## Search across crystals of two elements for a given transverse speed of sound

Which of the 11 crystals of two elements has a transverse speed of sound of 2.13 km/s, to within 0.05 km/s? The transverse speed of sound is calculated for one candidate at a time with PBEsol in VASP.

Earlier calculations give the following values of volume per atom for the candidates.

| candidate | volume per atom (Å³) |
|---|---|
| BaIn3 (Cu3Au type) | 29.609 |
| CuPd3 (Cu3Au type) | 13.812 |
| YZn (CsCl type) | 21.830 |
| Ti3Ru (Cmcm) | 15.121 |
| LiF (rock salt) | 8.018 |
| CdAu (Pmma) | 18.243 |
| HfCd2 (cubic Laves) | 20.177 |
| ZnO (rock salt) | 9.760 |
| LiPt3 (Cu3Au type) | 14.010 |
| HfSe2 (Pca2_1) | 22.089 |
| NiCu7 (Fm-3m) | 11.193 |

Among crystals of two elements, a larger volume per atom has mostly gone with a lower transverse speed of sound in earlier results. The search uses this to decide which candidate to try. The search starts with LiPt3. Its transverse speed of sound comes out at 2.36 km/s. The result lies above the target. We therefore move to a larger volume per atom and try Ti3Ru (15.121 Å³), which gives 3.00 km/s. This goes against expectation: Ti3Ru brings the value further from the target, so factors other than the volume per atom play a part. The search proceeds. As the value exceeds the target, a crystal with a larger volume per atom is chosen next. This is YZn, at 21.830 Å³, and the result is 2.43 km/s. As the value exceeds the target, a crystal with a larger volume per atom is chosen next. This is HfSe2, at 22.089 Å³, and the result is 2.10 km/s. The value is close enough to 2.13 km/s, so this is the crystal required.